## Setting the volume per atom of TaV2MoP4 (P-6m2) through the biaxial strain in the (0001) plane

Target: a volume per atom of 13.76 Å³ for TaV2MoP4 (P-6m2), within 0.03 Å³. The setting varied is biaxial strain in the (0001) plane, and each run is carried out with PET-MAD-S 1.6 in UPET. Only the settings -3, -2, -1 and 0 % are available for runs in this workflow.

The first run, at 0 %, gives 14.15 Å³. Because stretching a crystal usually gives it more volume and the current value is too high, the workflow selects −2 % as the next setting. It returns 13.75 Å³. That is within the tolerance of the target value, and no further runs are needed.